The target is a density of 7.004 g/cm³ for WO3 (Pbcn), within 0.010 g/cm³, and the setting to be found is the biaxial strain in the (001) plane. All runs use HSE06 in the unnamed code. The available settings are limited to -3, -2, -1 and 0 %, and no runs are possible between or beyond them.

At −3 %, the first calculation gives 7.195 g/cm³.

With the result too high, the choice of the next setting follows from the fact that stretching a crystal usually lowers its density. Running −1 % gives 7.010 g/cm³.

That is within the accepted range of the target, so the search finishes here.